The strain along [110] under uniaxial stress required for the transverse strain of CsSnBr3 (cubic perovskite) to reach -0.677 %, within a tolerance of 0.070 %, is located by a series of PBE runs in VASP 6.6.1. Calculations were restricted to -2, -1, +1 and +2 %.

The search is started at -1 %, where 0.362 % is obtained.

The current value was too high. Given that a crystal that is stretched in one direction usually shrinks across it, a run at +1 % was carried out, and -0.356 % was found.

From a straight line through the two most recent results, the target is expected at about +1.9 %. At +2 %, the nearest available setting, -0.705 % is obtained.

The target of -0.677 % is thus met at +2 %, with -0.705 %, after three runs.